At which share of O replaced by F does the lattice parameter a of Si3GeO8 (C2/m) come to 8.7790 Å, within 0.0100 Å? PBE calculations in the unnamed plane-wave code were used to find out. Runs were possible only at 0, 4.17, 6.25 and 12.5 %.

The starting point was 0 %. The result was 8.5797 Å. Since the first run was already at the limit of the range and gave too low a value, the remaining settings all lay in one direction. 4.17 % was selected next. Result: 8.6462 Å. A straight line through the last two runs reached the target at about 12.5 %. The nearest available setting was 12.5 %, which gave 8.7854 Å. This satisfied the target value, 8.7790 Å, within the tolerance. The search was stopped after three runs.